**Finding the strain along [0001] under uniaxial stress that gives Co6NiPt (P-6m2) the wanted transverse strain**

For Co6NiPt (P-6m2), I'm looking for the strain along [0001] under uniaxial stress that gives a transverse strain of 0.571 % ± 0.050 %, using EAM in LAMMPS. The runs are limited to the following settings: -1.6, -0.8, +0.8 and +1.6 %.

Starting at -0.8 % gives 0.257 %. The value so far is too low. Since a crystal that is stretched in one direction usually shrinks across it, the next run goes to -1.6 %, which gives 0.537 %. Good enough. The search ends here, after two runs in total.